# Target volume per atom of Zn2SiSnO6 (R3): scan in biaxial strain in the (0001) plane

Target: volume per atom of Zn2SiSnO6 (R3) equal to 9.97 Å³ (tolerance 0.03 Å³). Varied: biaxial strain in the (0001) plane. Method: r2SCAN, the unnamed code. Calculations are available only at -2.4, -1.2, 0, +1.2 and +2.4 %.

The first run, at −2.4 %, gives 9.82 Å³. The current value is too low. Since stretching a crystal usually gives it more volume, the next setting is 0 %, which gives 10.13 Å³. The last two runs, joined by a straight line, give an estimate of −1.2 %. At −1.2 %, the nearest setting available, the result is 9.97 Å³. The result matches 9.97 Å³ within the tolerance. The search ends after three runs.